The question is which strain along [001] under uniaxial stress gives MnFeNi6 (P4/mmm) a volume per atom of 11.341 Å³, with a tolerance of 0.005 Å³. Runs with MEAM in LAMMPS settle it. The setting must come from the list 0, +1.2, +2.4 and +3.6 %, as these are the only values at which a run is possible.

The search opens with a run at 0 %. It yields 11.273 Å³. The value so far is too low. Since stretching a crystal usually gives it more volume, the next run moves to +1.2 %, which gives 11.306 Å³. From a linear estimate through the last two points, the target lies at about +2.5 %. At +2.4 %, the closest available setting, the calculation gives 11.342 Å³. This lies within the tolerance, and the search ends after three runs.

The following table lists every run described above, in the order in which it was made.

| strain (%) | volume per atom (Å³) |
|---|---|
| 0 | 11.273 |
| 1.2 | 11.306 |
| 2.4 | 11.342 |